Finding a crystal with a chosen formation energy among crystals of space group I-4m2

Among 9 crystals of space group I-4m2, a crystal is sought whose formation energy is -0.4631 eV/atom, within 0.0500 eV/atom. Each candidate is calculated in turn with r2SCAN+rVV10, using the unnamed plane-wave code. Values of volume per atom from prior calculations are available for all candidates:

| candidate | volume per atom (Å³) |
|---|---|
| Si2Pb3C | 25.69 |
| GeSn2 | 30.50 |
| GeBi2Te2S2 | 29.41 |
| SrCu4PbO4 | 14.51 |
| MgZn4Te5 | 29.12 |
| GeSb2Te4 | 31.22 |
| Si2Ge | 20.78 |
| Y5Sc3In4N12 | 13.15 |
| AlGa2In2P5 | 22.23 |

Previous calculations on crystals of space group I-4m2 show a tendency for the formation energy to be higher when the volume per atom is larger, and this informs the selection.

The calculation for GeSb2Te4, the first candidate, gives a formation energy of 0.0073 eV/atom.

The value lies above the target. The next candidate has a smaller volume per atom: Si2Pb3C, at 25.69 Å³, which gives 0.8659 eV/atom.

The result for Si2Pb3C moved away from the target, contrary to the rule of thumb. The volume per atom therefore does not decide the matter alone. The search continues. As the value is above the target, Y5Sc3In4N12 is tried next, having a smaller volume per atom (13.15 Å³). It yields -1.3695 eV/atom.

As the value is below the target, AlGa2In2P5 is tried next, having a larger volume per atom (22.23 Å³). It yields -0.4672 eV/atom.

The crystal therefore meets the requirement, and the search stops after four runs.